WN (WC type): Fermi velocity controlled by shear strain between [0001] and [1-100]

Target: a Fermi velocity of 6.56 ×10⁵ m/s ± 0.03 ×10⁵ m/s for WN (WC type). Setting varied: shear strain between [0001] and [1-100]. Method: PBEsol, run in VASP 6.6.1. Runs are possible only at the following settings: 0, +2.25, +4.5 and +6.75 %.

The first run, at 0 %, gives 7.24 ×10⁵ m/s. With the first run at the edge of the range already too high, the remaining candidates all lie on one side. The next is +2.25 %, with 7.10 ×10⁵ m/s. Right direction, too short a step. Going further, to +4.5 %, gives 6.85 ×10⁵ m/s. Drawing a straight line through the last two results puts the target near +7.1 %. The run at +6.75 %, the nearest setting, gives 6.55 ×10⁵ m/s. The result is close enough to 6.56 ×10⁵ m/s, and the search is complete after four runs.